To find the biaxial strain in the (0001) plane that brings the volume per atom of SiH (P-3m1) to 15.981 Å³, within a tolerance of 0.030 Å³, a sequence of rev-vdW-DF2 calculations was run with VASP 6.6.1. Because runs can be performed only at -3, -2, -1 and 0 %, the discussion that follows is confined to these settings.

The search begins at 0 %, where the result is 16.152 Å³. The result so far was too high, and since stretching a crystal usually gives it more volume, the next run used −1 %, which gave 15.985 Å³. This lies within the tolerance, and the search ended there.